**Search over share of P replaced by N for a prescribed lattice parameter a of InP (zinc blende)**

Objective: find the share of P replaced by N at which the lattice parameter a of InP (zinc blende) reaches 5.741 Å within 0.050 Å. Each run is a MACE-MPA-0 calculation in MACE. Runs are available only at the following settings: 0, 25, 50, 75 and 100 %.

The first run is made at 100 % and gives 5.062 Å. First run: boundary setting, value too low. Consequently only one direction is open. The next run, with 75 %, returns 5.242 Å. From a linear estimate the target lies at about 6 %. At 0 %, the nearest available setting, the value is 5.979 Å. The last two results, joined by a straight line, put the target near 24 %. The run is made at 25 %, the closest available setting, and gives 5.722 Å. The search is terminated: the tolerance is satisfied after four runs.